Using PBEsol in VASP 6.6.1, candidates from 9 films with (100) faces that contain silicon are calculated one after the other until one has a work function within 0.05 eV of 3.48 eV. Earlier calculations already give the mean nearest-neighbour distance of every candidate, listed below.

```
candidate         crystal structure                    film  mean nearest-neighbour distance (Å)
PtRuRe2Si2(100)              Pmn2_1                   3.9 Å                               2.3928
TiTaMoSi2Ge(100)                  –  8 Å, Ti at the surface                               2.6122
TiMoSi2(100)                   Imm2                   4.6 Å                               2.5054
PdPtSi2(100)                 Pmn2_1                   3.5 Å                               2.4067
CaSi(100)                      Cmcm                   9.0 Å                               2.7151
WMoSi4(100)                    C2/m                  11.7 Å                               2.5494
NiSi(100)                      Pnma                  15.3 Å                               2.2624
Ni3Si2Ge(100)                     –  8 Å, Ge at the surface                               2.2965
ScNbSi2(100)                 Pmn2_1                   7.3 Å                               2.5020
```

Guiding the choice: in earlier results for films with (100) faces that contain silicon, those with a larger mean nearest-neighbour distance mostly had a smaller work function.

Starting with WMoSi4(100), the result is 4.50 eV. The result lies above the target, so the search moves to a larger mean nearest-neighbour distance. CaSi(100), at 2.7151 Å, gives 3.50 eV. That matches the target within tolerance, and the search ends with this crystal.